# Selecting from crystals that contain palladium on the basis of mean nearest-neighbour distance

One at a time, 13 crystals that contain palladium are calculated with PBE in VASP until one shows a mean nearest-neighbour distance of 2.333 Å, within 0.020 Å. Each candidate's mean atomic mass is known beforehand and appears in the table below.

```
candidate  structure  mean atomic mass (u)
CuAuPd3Sn       P3m1                   116
Zn2NiPd         Pmmm                    74
AuPd3SnBi       P3m1                   141
HfPdSi          Pnma                   104
CoPdSi2       Pmc2_1                    55
AlPd           P2_13                    67
EuPdRuAs2     P4/nmm                   102
Mn2Co3Pd3      P-4m2                    76
Fe2PdPt         Cmcm                   103
NiPdGe          Amm2                    79
PdPtGe2       Pmn2_1                   112
Pd3Mo         I4/mmm                   104
CoPdSi2         P4mm                    55
```

Among crystals that contain palladium, a higher mean atomic mass has mostly gone with a larger mean nearest-neighbour distance in earlier results, and this guides the search.

The first candidate is HfPdSi, and its mean nearest-neighbour distance comes out as 2.574 Å. Next, because the value is too high, comes AlPd, whose mean atomic mass of 67 u is lower. Its result is 2.576 Å. The result for AlPd went the wrong way, which shows that the mean atomic mass is not the only thing that counts. The search continues from here. Next, because the value is too high, comes CoPdSi2 (Pmc2_1), whose mean atomic mass of 55 u is lower. Its result is 2.321 Å. The crystal thus meets the target within the tolerance, and the search ended.